Setting the strain along [0001] under uniaxial stress for a given volume per atom of Zn4SeS3 (P3m1)

It is to be determined at which strain along [0001] under uniaxial stress a volume per atom of 19.271 Å³ ± 0.010 Å³ is obtained for Zn4SeS3 (P3m1). LDA calculations are run in Quantum ESPRESSO 7.5 for this. Runs may be carried out at -1, 0, +1 and +2 %, and at no other settings.

First, +1 % is tried. This gives 19.362 Å³. It is known that stretching a crystal usually gives it more volume. With the current value too high, the search was therefore moved to 0 %, which gave 19.266 Å³.

With this, the target of 19.271 Å³ is met within the tolerance, and the search is ended. Interpolation between the runs places exactly 19.271 Å³ at about +0.05 %.